The task is to find, among 10 crystals that contain tin, a crystal whose elastic constant C44 is 15 GPa within 1 GPa. Each candidate is calculated in turn with MACE-MPA-0, using MACE 0.3.16. Table: formation energy for each candidate, taken from earlier calculations.

| candidate | formation energy (eV/atom) |
|---|---|
| GeSnPb7C7 (P3m1) | 1.22 |
| Ti12In2TlSn (P-6m2) | -0.15 |
| Pd5Sn (R32) | -0.33 |
| Cd4SnS5 (R-3m) | -0.49 |
| Sn5Te4Se (I4/mmm) | -0.32 |
| Mg2SnO4 (spinel) | -2.38 |
| SrZrAg2Sn2 (R3m) | -0.29 |
| Si2Ge5Sn3 (R3m) | 0.07 |
| Sn2Pb3Se4S (R3m) | -0.51 |
| Si2Sn3 (R3m) | 0.14 |

Guide for the search: in earlier results for crystals that contain tin, a higher formation energy mostly came with a lower elastic constant C44. Starting with Cd4SnS5, the elastic constant C44 comes out as 30 GPa. Above the target: the next choice is Si2Ge5Sn3, with a higher formation energy of 0.07 eV/atom, giving 22 GPa. From a straight line through the two latest results, the target lies at a formation energy of roughly 0.56 eV/atom. We take Si2Sn3, with 0.14 eV/atom, and obtain 16 GPa. The match is within the tolerance, so the search over crystals is complete.